Which biaxial strain in the (0001) plane gives AlGaIn2O6 (P-6m2) a density of 6.191 g/cm³, within 0.008 g/cm³? Runs with PBE in VASP 6.6.1 settle the question. Calculations are available only at the following settings: -2.25, -1.5, -0.75 and 0 %.

A first run is made at 0 %. It gives 6.028 g/cm³. Because stretching a crystal usually lowers its density and the value so far is too low, -0.75 % is the setting to try next. It gives 6.079 g/cm³. A straight line through the last two runs reaches the target at about -2.40 %. The nearest available setting, -2.25 %, gives 6.187 g/cm³. The target of 6.191 g/cm³ is thus met within the tolerance, and the search stops here.